We want to find the share of Ga replaced by B at which AlGa2InP4 (Amm2) has a band gap of 0.68 eV, to within 0.01 eV, using r2SCAN in VASP 6.6.1. The calculations can only be carried out at 0, 25, 50, 75 and 100 %, so the answer has to come from among these settings.

The first run, at 50 %, gives 0.91 eV.

Since the value is too high and one point alone gives no direction, we try 75 % next, which yields 0.68 eV.

The result is within the tolerance, which completes the search after two runs.